**The lattice parameter a of Ba2SrSi6N2O12 (P3) as a function of the pressure**

A search was made for the pressure at which the lattice parameter a of Ba2SrSi6N2O12 (P3) equals 7.35 Å to within 0.01 Å, using PBEsol as implemented in VASP. Calculations are available only at 0, 3, 6 and 12 GPa, so the search is confined to these settings.

The search begins at 0 GPa, where the value is 7.48 Å.

Because pressure usually shortens the lattice parameters, a result that is too high points to the side of the range where 6 GPa lies, and the run at that setting gave 7.35 Å.

This lies within the tolerance, and the search ended there.